A target linear thermal expansion coefficient at 300 K among crystals of space group R-3m

Task: among 12 crystals of space group R-3m, find one whose linear thermal expansion coefficient at 300 K is 32.4 ×10⁻⁶/K, within 0.7 ×10⁻⁶/K. Candidates are computed one after another. We use PET-OMAD-S in UPET 0.3.1. The Debye temperature of every candidate is known from earlier calculations. It is shown below.

| candidate | elastic Debye temperature (K) |
|---|---|
| TiNb2B6 | 912.79 |
| TiTaC2 | 608.89 |
| LiAlO2 | 876.74 |
| ZrTa2B6 | 682.15 |
| LiSbTe2 | 212.48 |
| Ti2AlB6 | 1134.39 |
| SiGe | 406.13 |
| RbBiS2 | 227.82 |
| NaYO2 | 458.51 |
| TiTa2B6 | 736.70 |
| TiV2B6 | 1114.93 |
| Mg2PI | 303.38 |

For crystals of space group R-3m, Debye temperatures and linear thermal expansion coefficients at 300 K mostly move in opposite directions in earlier results. So a higher Debye temperature points to a smaller linear thermal expansion coefficient at 300 K. The choice follows this rule.

The first calculation is for RbBiS2. It yields 23.4 ×10⁻⁶/K. The value is too low. We choose LiSbTe2, whose Debye temperature is lower, at 212.48 K. It returns 32.8 ×10⁻⁶/K. This crystal meets the target of 32.4 ×10⁻⁶/K. The search stops here.